### Identification of a crystal with a given density among crystals that contain tantalum

The search concerned 13 crystals that contain tantalum. A density of 7.93 g/cm³, with a tolerance of 0.30 g/cm³, was to be found, and the candidates were calculated one at a time at the PBEsol level with ABINIT. For all candidates, the mean atomic mass was known beforehand. The values are given below.

```
candidate	structure	mean atomic mass (u)
Ti3Ta2Nb3C4	P3m1	69.36
MgTaVO6	Amm2	39.13
Hf3TaN4	P4/mmm	96.56
HfTaC	P3m1	123.82
HfTaC2	R-3m	95.87
TaAlRu2	Heusler	102.52
TaSiC2	R3m	58.26
LuTaO4	Cmmm	69.99
Ta3Pt	Pm-3n	184.48
NaTaO3	P4/mbm	50.39
Ba2TaGaO6	Fm-3m	62.13
TaAlO4	Cmmm	45.32
TiTa3C4	Cmmm	79.85
```

Among crystals that contain tantalum, a higher mean atomic mass has mostly been found together with a higher density in earlier results. The choice of the next candidate is guided by this.

A first calculation for HfTaC gave 14.06 g/cm³. Since the last result was too high, a candidate with a lower mean atomic mass was taken. For Ba2TaGaO6 (62.13 u), 7.97 g/cm³ was obtained. The target of 7.93 g/cm³ is thus met within the tolerance, and the search is concluded after two runs.